We want to find the biaxial strain in the (111) plane at which the density of AlNi (CsCl type) reaches 5.752 g/cm³, within 0.020 g/cm³. To answer this, we run PBE calculations in VASP. Calculations can be run only at the settings 0, +1.5, +3 and +4.5 %.

We start with +3 % and obtain 5.612 g/cm³.
The result is too low. Physics helps with the next choice here: stretching a crystal usually lowers its density. Following this, we move to 0 %, which gives 5.876 g/cm³.
A linear estimate from the last two runs points to about +1.4 %. The nearest setting we can use is +1.5 %, and it gives 5.744 g/cm³.
This is within the tolerance, so the search ends here.